Our question: at what share of Be replaced by Mg does the density of BeTe (zinc blende) reach 5.24 g/cm³, within 0.07 g/cm³? We answer it with SevenNet-l3i5+D3(BJ) calculations in SevenNet 0.13.0. Runs are possible at 0, 25, 75 and 100 %, and at no other setting.

Run one, at 75 %, gives 4.08 g/cm³.
That is too low. One run does not tell us which way to go. So we make a second run, at 100 %. It gives 3.83 g/cm³.
The last step went the wrong way. So we go to the other side, to 0 %. It gives 5.22 g/cm³.
The result lies within the tolerance. The search is over after three runs.